Selecting by minimum direct gap among crystals of two elements

My question here is which of 11 crystals of two elements reaches a minimum direct gap of 3.51 eV, with a tolerance of 0.40 eV. I answered it by calculating candidates one after another with G0W0@PBEsol in VASP 6.6.1. The geometries come from an earlier relaxation with rev-vdW-DF2. To guide the search, I use the mean atomic mass, which is known for all candidates and given below.

```json
[
  {"candidate": "PbCl2 (P6_3mc)", "mean atomic mass (u)": 92.7},
  {"candidate": "GaTe (R3m)", "mean atomic mass (u)": 98.7},
  {"candidate": "MoTe2 (P6_3/mmc)", "mean atomic mass (u)": 117.0},
  {"candidate": "BN (P-6m2)", "mean atomic mass (u)": 12.4},
  {"candidate": "HgCl2 (R-3m)", "mean atomic mass (u)": 90.5},
  {"candidate": "TlI (Cmcm)", "mean atomic mass (u)": 165.6},
  {"candidate": "GaTe (P-6m2)", "mean atomic mass (u)": 98.7},
  {"candidate": "BN (zinc blende)", "mean atomic mass (u)": 12.4},
  {"candidate": "SnSe (Pnma)", "mean atomic mass (u)": 98.8},
  {"candidate": "PbBr2 (P6_3mc)", "mean atomic mass (u)": 122.3},
  {"candidate": "BN (wurtzite)", "mean atomic mass (u)": 12.4}
]
```

Among crystals of two elements, a higher mean atomic mass has mostly gone together with a smaller minimum direct gap in earlier results, and I let this guide my choice.

For SnSe, the first candidate, I obtain 0.93 eV. Since the value falls short of the target, the next candidate should have a lower mean atomic mass. I chose HgCl2 (90.5 u) and obtained 3.47 eV. I stop here, since this crystal meets the target of 3.51 eV.